Maximum zone-centre phonon frequency without LO shift of CuCl (wurtzite) as a function of biaxial strain in the (0001) plane

For CuCl (wurtzite), the maximum zone-centre phonon frequency without LO shift should be 252.29 cm⁻¹, within 0.60 cm⁻¹. Which biaxial strain in the (0001) plane gives this? PBE calculations in GPAW 26.7.0 are used to find out. Runs are possible only at -1, -0.5, 0, +0.5 and +1 %.

The first run is at +0.5 %. It gives 244.00 cm⁻¹.

This is below the target. With only one run, the direction is unclear. So we also run at 0 %. The result is 246.99 cm⁻¹.

A straight line through the last two runs reaches the target at about −0.89 %. The nearest available setting is −1 %. It gives 252.59 cm⁻¹.

This is within the tolerance of the target value. We stop here after three runs.